## Finding the share of Al replaced by In at which Sc5Al3N8 (Cmm2) reaches a target density

For Sc5Al3N8 (Cmm2), the aim is to find the share of Al replaced by In at which the density comes to 6.11 g/cm³, within 0.09 g/cm³, using PET-MAD-S 1.6+D3(BJ) calculations in UPET. Only the settings 0, 33.3, 66.7 and 100 % were available for the runs.

First, 66.7 % is tried, giving 5.53 g/cm³. This is too low, and a single run does not show which way to go, so a second run is made at 100 %. It gives 6.07 g/cm³. Since this result is close enough to the target of 6.11 g/cm³, the search ends.